**Finding the strain along [001] under uniaxial stress that gives Cu3N (ReO3 type) a chosen mean nearest-neighbour distance**

The aim is to find the strain along [001] under uniaxial stress at which Cu3N (ReO3 type) has a mean nearest-neighbour distance of 1.9016 Å, within 0.0005 Å. The runs use PET-OMat-S in UPET. The possible settings are -1, -0.5, 0, +0.5 and +1 %. Values between them were not calculated.

A first calculation at 0 % yields 1.9058 Å. The last result was too high. In general, stretching a crystal usually moves its atoms apart. This led to -1 % as the next setting, with a result of 1.8980 Å. The last two runs define a straight line. It meets the target at about -0.54 %. The next run is at -0.5 %, the nearest setting. The result is 1.9019 Å. The result lies within the tolerance. No further runs were needed.